### Candidates for a target shear modulus among crystals that contain tin

Among 11 crystals that contain tin, one with a shear modulus of 48 GPa, within 3 GPa, is sought. Calculations use r2SCAN in VASP, one candidate per run.

Candidate mean nearest-neighbour distances from earlier calculations are tabulated below.

```
candidate   structure  mean nearest-neighbour distance (Å)
MgHgSn2As4        I-4                                2.623
Ti2SnPbO6        I4mm                                1.970
Ga2CdSnAs4      I-42m                                2.517
GeSnTe2        P4/mmm                                3.091
Si3Sn            P3m1                                2.423
Ba2TiSnO6        P4mm                                2.147
SnO         rock salt                                2.529
SnO2             Pa-3                                2.082
SiGeSn2O8       I-4m2                                1.754
SnO2             Pbcn                                2.038
Si2Sn           I-4m2                                2.493
```

Earlier results for crystals that contain tin show that a larger mean nearest-neighbour distance mostly goes with a lower shear modulus. This guides the choice among crystals that contain tin.

1. Candidate 1: MgHgSn2As4. Result: 25 GPa.
2. Since the value falls short of the target, Si3Sn is chosen next for its smaller mean nearest-neighbour distance of 2.423 Å. Result: 52 GPa.
3. A straight line through the last two results places the target at a mean nearest-neighbour distance of about 2.453 Å. Of the remaining candidates, Si2Sn is nearest, at 2.493 Å, and gives 49 GPa.

This crystal is the one sought. The search is complete.